The goal is a lattice parameter a of 3.9027 Å, within 0.0400 Å. We test 14 crystals of the CsCl type one by one, using PET-OMat-S in UPET 0.3.1. The mean atomic mass is known for every candidate. It is listed below.

| candidate | mean atomic mass (u) |
|---|---|
| YBi | 148.94 |
| BeNi | 33.85 |
| VW | 117.39 |
| LaHg | 169.75 |
| YSb | 105.33 |
| YP | 59.94 |
| YAs | 81.91 |
| NbW | 138.37 |
| AlCo | 42.96 |
| InNi | 86.76 |
| TiBe | 28.44 |
| GaFe | 62.78 |
| TiPd | 77.14 |
| CdCu | 87.98 |

Among crystals of the CsCl type, those with a higher mean atomic mass mostly have a larger lattice parameter a, according to earlier results. The search uses this trend.

For InNi, the first candidate, the lattice parameter a is 3.1474 Å. Since the value is too low, we try YBi. Its mean atomic mass of 148.94 u is higher. The result is 3.8934 Å. This crystal matches the target of 3.9027 Å. No further candidates are needed.